This entry searches 10 strontium-doped crystals for a change in volume per atom of 3.311 % within 0.100 %. Each candidate is calculated in turn with r2SCAN in the unnamed code.

Earlier calculations provide the distance to the site's neighbours for all candidates, as shown here.

```
candidate  crystal structure                      defect  mean distance to neighbours (Å)
LaSi2               I4_1/amd  Sr-doped, cell of 30 atoms                             3.27
LiLa2FeO6                R-3  Sr-doped, cell of 40 atoms                             2.68
BaNb4O6               P4/mmm  Sr-doped, cell of 44 atoms                             2.88
K4ZnP2                  R-3m  Sr-doped, cell of 28 atoms                             3.62
Ba5Ga5Sn               P-6m2  Sr-doped, cell of 33 atoms                             3.55
K2PdCl4               P4/mmm  Sr-doped, cell of 28 atoms                             3.05
KHg2                    Imma  Sr-doped, cell of 24 atoms                             3.79
ThPt2            cubic Laves  Sr-doped, cell of 24 atoms                             3.28
YTaO4                   P2/c  Sr-doped, cell of 24 atoms                             2.51
CaAl2Ni3              P6/mmm  Sr-doped, cell of 36 atoms                             3.20
```

In earlier results for strontium-doped crystals, those whose distance to the site's neighbours is larger mostly have a smaller change in volume per atom. The selection follows this rule, restricted to strontium-doped crystals.

A first calculation for Sr-doped ThPt2 yields −0.117 %. This is too low, so a crystal with a smaller distance to the site's neighbours is next: Sr-doped YTaO4, with 2.51 Å. It gives 3.281 %. This crystal is the one sought, and the search ends after two runs.